The goal is a substitution energy of 4.675 eV, within 0.200 eV, among 11 bismuth-doped crystals. The candidates are calculated one by one with PBEsol in the unnamed code. The table below collects the distance to the site's neighbours for every candidate, taken from earlier calculations.

```
candidate   crystal structure                                                                defect  mean distance to neighbours (Å)
GaIn3GeTe5               Imm2                                            Bi-doped, cell of 30 atoms                             3.00
CdSnSb2                   R3m                                            Bi-doped, cell of 28 atoms                             3.03
SiSnSe2S2                  C2     Bi-doped, +3% biaxial strain in the (001) plane, cell of 30 atoms                             2.66
AlGa2As3                 Imm2  Bi-doped, +0.75% biaxial strain in the (001) plane, cell of 30 atoms                             2.66
VO2                  P4_2/mnm                                            Bi-doped, cell of 24 atoms                             2.23
NiSi                    P2_13                                            Bi-doped, cell of 32 atoms                             2.79
KMgScN2                 P-4m2                                            Bi-doped, cell of 40 atoms                             2.32
Cu4SeO                  P-43m                                            Bi-doped, cell of 24 atoms                             2.55
NbSiAs                 P4/nmm                                            Bi-doped, cell of 24 atoms                             2.92
SiS2                    I-42d                                            Bi-doped, cell of 48 atoms                             2.59
SrCaTi2O6               I-42m                                            Bi-doped, cell of 40 atoms                             2.54
```

For bismuth-doped crystals, earlier results suggest that the distance to the site's neighbours and the substitution energy mostly move in opposite directions, so those with a larger distance to the site's neighbours tend to have a lower substitution energy. This guides the choice.

The search begins with Bi-doped CdSnSb2, at 0.508 eV.

Below target. The next choice is Bi-doped KMgScN2, with a smaller distance to the site's neighbours of 2.32 Å. Its result is 3.037 eV.

Below target. A candidate with a smaller distance to the site's neighbours is taken: Bi-doped VO2, distance to the site's neighbours = 2.23 Å, giving 4.790 eV.

This crystal meets the tolerance, and the search closes after three runs.